Screening of antimony-doped crystals that contain tin for a set substitution energy

Here, 13 antimony-doped crystals that contain tin are candidates, and the task is to find one whose substitution energy is 0.9 eV, within 0.2 eV. Substitution energy is calculated for each in turn with r2SCAN in VASP. Each candidate's distance to the site's neighbours, known from earlier calculations, is given in the following table.

```
candidate   crystal structure                             defect  mean distance to neighbours (Å)
Nb3Sn                   Pm-3n         Sb-doped, cell of 32 atoms                             2.95
CuSn                NiAs type         Sb-doped, cell of 32 atoms                             2.69
SiSn              zinc blende         Sb-doped, cell of 32 atoms                             2.65
Hf2Sn2TeS7                 Cm         Sb-doped, cell of 24 atoms                             2.62
TaSn3Se8                    –  Sb-doped, sheet, cell of 24 atoms                             2.81
Si2SnN4                    Pm         Sb-doped, cell of 28 atoms                             2.03
SnSeS                    Imma         Sb-doped, cell of 24 atoms                             2.68
Si5Ge2SnC4                 R3         Sb-doped, cell of 24 atoms                             2.50
SnC7                    P-43m         Sb-doped, cell of 32 atoms                             1.94
MoSn3S8                  R-3m         Sb-doped, cell of 24 atoms                             2.62
Si3GeSnC3                P3m1         Sb-doped, cell of 32 atoms                             2.66
NaSnN                  P6_3mc         Sb-doped, cell of 24 atoms                             2.15
Si7Sn                   I-42m         Sb-doped, cell of 32 atoms                             2.61
```

Among antimony-doped crystals that contain tin, a larger distance to the site's neighbours has mostly gone with a lower substitution energy in earlier results. The search uses this as a guide.

1. The search begins with Sb-doped Si2SnN4, which gives 6.3 eV.
2. Since the result is too high, Sb-doped Nb3Sn is chosen for its larger distance to the site's neighbours (2.95 Å). It gives -0.5 eV.
3. Drawing a straight line through the last two results points to a distance to the site's neighbours of about 2.76 Å. Sb-doped TaSn3Se8, with 2.81 Å, is nearest among those left and gives 0.1 eV.
4. Since the result is too low, Sb-doped SnSeS is chosen for its smaller distance to the site's neighbours (2.68 Å). It gives 1.0 eV.

That value lies within the tolerance, and the search among crystals ends here after four runs.